**Finding the strain along [010] under uniaxial stress that gives Sr2CuO3 (Immm) a chosen transverse strain**

The aim here is to find the strain along [010] under uniaxial stress at which the transverse strain of Sr2CuO3 (Immm) reaches 0.21 %, to within 0.04 %. This was done with calculations using SevenNet-0 in SevenNet. Because the available runs cover just -1.5, -0.75, +0.75 and +1.5 %, the question can only be answered to the resolution of these settings.

The search began with a run at +1.5 %, giving −0.38 %. It is known that a crystal that is stretched in one direction usually shrinks across it. As the result up to this point was too low, this pointed towards −0.75 %, which gave 0.21 %. As this falls within the tolerance, no further runs were needed.